The band gap of AlGaIn2O6 (Cm) should come to 1.40 eV, within 0.01 eV. The question is which biaxial strain in the (001) plane achieves this, and PBEsol calculations in Quantum ESPRESSO settle it. The calculations could be run only at -2, -1, 0, +1 and +2 %.

We start at -2 %. The result is 1.48 eV.
The first result, from an end of the range, was too high. All remaining settings lie on one side of it. The next choice is -1 %. That run returns 1.45 eV.
The last two runs define a straight line. It hits the target at roughly +0.7 %. At +1 %, the nearest setting, the value is 1.40 eV.
That counts as a match for 1.40 eV. The search stops after three runs.